To identify which of 10 crystals of space group I-4m2 had a maximum zone-centre phonon frequency without LO shift of 668 cm⁻¹ within 10 cm⁻¹, the candidates were calculated individually with PET-MAD-S 1.6 in UPET. The mean atomic mass of each candidate was already known and is listed in the following table.

```json
[
  {"candidate": "RbCd2AsS", "mean atomic mass (u)": 83.45},
  {"candidate": "Mg3Te2Se", "mean atomic mass (u)": 67.85},
  {"candidate": "SrZnAu5", "mean atomic mass (u)": 162.55},
  {"candidate": "GaSb", "mean atomic mass (u)": 95.74},
  {"candidate": "GaGeBiS4", "mean atomic mass (u)": 68.51},
  {"candidate": "AlIn4As3P2", "mean atomic mass (u)": 77.30},
  {"candidate": "Ga2InSb3", "mean atomic mass (u)": 103.26},
  {"candidate": "Si2GeSnC2", "mean atomic mass (u)": 45.26},
  {"candidate": "GaInGeS4", "mean atomic mass (u)": 55.06},
  {"candidate": "Al3Ga2As4P", "mean atomic mass (u)": 55.11}
]
```

Earlier results for crystals of space group I-4m2 showed that those with a higher mean atomic mass mostly had a lower maximum zone-centre phonon frequency without LO shift, and this guided the choice of candidates.

The first calculation, for RbCd2AsS, yielded 316 cm⁻¹. Being too low, the result led to the choice of GaInGeS4, a crystal with a lower mean atomic mass of 55.06 u, which yielded 329 cm⁻¹. To raise the result, a candidate with a lower mean atomic mass was selected, namely Si2GeSnC2 (45.26 u). It gave 671 cm⁻¹. The value agreed with the target of 668 cm⁻¹, so this crystal was taken as the one sought.